### Which biaxial strain in the (0001) plane gives CaLiP (P-62m) the density I want

I wanted the biaxial strain in the (0001) plane at which CaLiP (P-62m) has a density of 2.209 g/cm³, to within 0.005 g/cm³. To find it, I ran PBEsol in CP2K 2026.2. I have -1, 0, +1 and +2 % to choose from when setting up runs, and nothing in between.

First run: 0 %, result 2.281 g/cm³.
The result so far is too high. Since stretching a crystal usually lowers its density, I moved to +2 %, which gives 2.211 g/cm³.
This lies within the tolerance, which ends the search after two runs.